### Work function of Nb3SnS8 (single layer) as a function of share of S replaced by Se

At which share of S replaced by Se does the work function of Nb3SnS8 (single layer) reach 5.358 eV, within 0.020 eV? PBEsol calculations in GPAW answer this. Calculations are available only at 0, 25, 62.5, 75 and 100 %.

At 62.5 %, the starting point, the result is 5.201 eV. Below target, direction unknown: a run at 0 % gives 5.455 eV. The last two results, joined by a straight line, point to about 24 %. At 25 %, the nearest setting, the result is 5.346 eV. This value is close enough to 5.358 eV, so no further runs are needed. Total: three runs.